### Biaxial strain in the (001) plane as a means to set the volume per atom of Si7Ge (P-43m)

The target is a volume per atom of 19.8 Å³ ± 0.1 Å³ for Si7Ge (P-43m). The required biaxial strain in the (001) plane is found from r2SCAN runs in VASP 6.6.1. The accessible settings are restricted to -2.4, -1.2, 0, +1.2 and +2.4 %.

A first calculation at 0 % yields 20.4 Å³.
Because stretching a crystal usually gives it more volume, a value that is too high points to -1.2 %. It gives 20.1 Å³.
A linear estimate from the last two runs points to about -2.4 %. We run the nearest setting, -2.4 %, and obtain 19.8 Å³.
This meets the target of 19.8 Å³ within tolerance, ending the search after three runs.